We want the share of Cd replaced by Mg at which CdSe (zinc blende) has a mean nearest-neighbour distance of 2.5853 Å, to within 0.0030 Å. The runs use PBEsol in the unnamed code. The available settings are 0, 33.3, 50, 83.3 and 100 %. There are no runs at any other setting.

The first calculation, at 83.3 %, yields 2.5739 Å.

33.3 % next, since the result is too low and a single run shows no direction. It gives 2.5909 Å.

A linear estimate from the last two runs gives about 50 %. The closest available setting is 50 %, and it gives 2.5842 Å.

That is within the tolerance, so the search stops here.